The aim here is to find, among 12 crystals of space group Amm2, one with an effective electron mass of 0.484 mₑ to within 0.020 mₑ. Each candidate is calculated in turn using rev-vdW-DF2 in VASP.

The minimum direct gap of every candidate is already known from earlier calculations. The table below collects these values.

| candidate | minimum direct gap (eV) |
|---|---|
| InBAsN | 0.8 |
| AlB2N3 | 3.0 |
| InAgBrCl | 1.8 |
| ScNbF8 | 4.1 |
| Li2ICl | 3.9 |
| SnPbTeS | 0.6 |
| KInBrCl | 2.1 |
| In2ICl | 1.3 |
| AlBAsN | 2.2 |
| Pb2SeS | 0.9 |
| MgGeO2 | 1.5 |
| GaBAsN | 1.5 |

The choice is guided by earlier results for crystals of space group Amm2: those whose minimum direct gap is larger mostly have an effective electron mass that is larger.

Our first calculation, for Pb2SeS, yields 0.142 mₑ. Too low, so a larger minimum direct gap is called for. The next choice is In2ICl, at 1.3 eV, and it yields 0.253 mₑ. A linear estimate from the last two results points to a minimum direct gap near 2.1 eV. The nearest remaining candidate is KInBrCl, at 2.1 eV, which yields 0.368 mₑ. A linear estimate through the two most recent results gives a minimum direct gap of about 2.9 eV. Of the candidates still available, AlB2N3 lies nearest at 3.0 eV, and its result is 0.487 mₑ. So this crystal is the one sought, found in four runs.